# A search over tin-doped crystals that contain selenium for a chosen substitution energy

Our goal is a crystal with a substitution energy of −0.948 eV, within 0.100 eV, among 11 tin-doped crystals that contain selenium. With r2SCAN in the unnamed plane-wave code, we calculate one candidate at a time until we find one. Earlier calculations already give the change in volume per atom for each candidate, as listed in the following table.

| candidate | crystal structure | defect | change in volume (%) |
|---|---|---|---|
| SrAgBiSe3 | P2_1/m | Sn-doped, cell of 24 atoms | −0.775 |
| BiAsSe | Pnma | Sn-doped, cell of 24 atoms | 0.535 |
| InCuSe2 | P-4m2 | Sn-doped, cell of 32 atoms | 0.930 |
| MgSe | zinc blende | Sn-doped, cell of 54 atoms | 1.515 |
| GeSe2 | I-42d | Sn-doped, cell of 48 atoms | 0.033 |
| ZnAg2GeSe4 | I-4 | Sn-doped, cell of 40 atoms | 1.222 |
| TiSe | NiAs type | Sn-doped, cell of 36 atoms | 4.136 |
| Na3SbSeS3 | R3m | Sn-doped, cell of 32 atoms | −0.981 |
| Cu3BiSe4 | I-42m | Sn-doped, cell of 32 atoms | −1.130 |
| PdSe2 | Pa-3 | Sn-doped, cell of 24 atoms | 4.170 |
| Ag3SeNO3 | R3c | Sn-doped, cell of 32 atoms | −0.609 |

Among tin-doped crystals that contain selenium, earlier results show that the substitution energy is mostly higher when the change in volume per atom is larger, which gives us a sensible order in which to test the candidates.

The first candidate is Sn-doped GeSe2, and the calculation gives 1.180 eV.

Since we are above the target, the next candidate should have a smaller change in volume per atom. We choose Sn-doped Cu3BiSe4, whose change in volume per atom is −1.130 %, and get −0.893 eV.

This crystal is therefore the one we were looking for, and the search ends here.